For AlInO3 (R3c), the lattice parameter c depends on the share of Al replaced by Ga. The search seeks a lattice parameter c of 13.9746 Å, within 0.0200 Å. The calculations use MACE 0.3.16 with MACE-MPA-0. The possible settings are 0, 25, 50, 75 and 100 %. Values between them were not calculated.

A first calculation at 0 % yields 13.5570 Å.

A result that is too low at an extreme setting leaves settings on one side only. The search therefore continued with 50 %. This run gave 13.8111 Å.

A linear estimate from the last two runs puts the target near 82 %. The closest setting is 75 %, which gives 13.9301 Å.

The step went in the right direction but fell short. At 100 %, further along, the value is 14.0340 Å.

The search ended without a suitable setting. The settings 75 % and 100 % are neighbours, and the target lies between their results. Neither result is within the tolerance. The closest is 75 %, with 13.9301 Å. Linear interpolation places the target of 13.9746 Å at about 86 %.

The runs are collected in the table below. They are listed in the order in which they were carried out.

\begin{tabular}{lr}
\hline
share replaced (\%) & c (Å) \\
\hline
0 & 13.5570 \\
50 & 13.8111 \\
75 & 13.9301 \\
100 & 14.0340 \\
\hline
\end{tabular}